This record addresses the following question: at which strain along [010] under uniaxial stress does the transverse strain of WMo (Imma) reach −0.3 %, within 0.1 %? The answer is determined by calculations with EAM in LAMMPS 22 Jul 2025. The search is restricted to the computed settings, namely -2.4, -1.2, +1.2 and +2.4 %.

The run at −1.2 %, the first of the series, gives 0.4 %. As a crystal that is stretched in one direction usually shrinks across it, and the value obtained so far was too high, the search continued with +1.2 %. The result was −0.3 %. With −0.3 % at +1.2 %, the target of −0.3 % is met. In total, two runs were required.